**Finding the strain along [11-20] under uniaxial stress that gives YHSe (P-6m2) the wanted band gap**

This search looks for the strain along [11-20] under uniaxial stress that gives YHSe (P-6m2) a band gap of 2.23 eV, within 0.01 eV. All runs use HSE06@PBE in GPAW. We relaxed the structures with PBEsol first and then ran the calculations on them. The available settings are -2.4, -1.2, 0, +1.2 and +2.4 %, and no others can be run.

We start at 0 % and get 2.30 eV. That is too high, and from one run we cannot tell which way to go, so the second run is at +2.4 %. It gives 2.17 eV. Drawing a straight line through the last two results puts the target near +1.3 %. We run the closest setting, +1.2 %, and get 2.23 eV. The target of 2.23 eV is met within the tolerance, and the search ends here.